# A screen of crystals that contain magnesium for a chosen formation energy

The task was to find a crystal with a formation energy of -1.0468 eV/atom, within 0.0500 eV/atom, among 12 crystals that contain magnesium. Calculations used PBE in Quantum ESPRESSO 7.5, one crystal after another. We started from earlier results. The table gives the volume per atom for each candidate.

| candidate | structure | volume per atom (Å³) |
|---|---|---|
| Mg2GeSnN4 | Pc | 13.195 |
| MgCuO2 | P-6m2 | 11.243 |
| MgPb2SeS2 | Immm | 24.944 |
| MgO | zinc blende | 12.280 |
| Mg6Te3SeS2 | P-62m | 22.790 |
| Mg2BeHg2Te5 | R3m | 33.126 |
| MgCd2GeO4 | Amm2 | 14.366 |
| BaMgTeSe | R3m | 31.493 |
| Mg2SnPCl3 | P4/mmm | 23.828 |
| MgTiAlInN4 | P3m1 | 12.340 |
| MgFeO2 | P4/mmm | 10.279 |
| MgMoPb2O6 | C2/m | 12.971 |

The choice followed earlier results for crystals that contain magnesium. In these, the formation energy was mostly higher where the volume per atom was larger.

The search began with MgPb2SeS2, which gave -0.7695 eV/atom. Too high. The next candidate needed a smaller volume per atom. Mg6Te3SeS2 had 22.790 Å³ and gave -1.0164 eV/atom. This was the one. It met the target of -1.0468 eV/atom, and the search ended after two runs.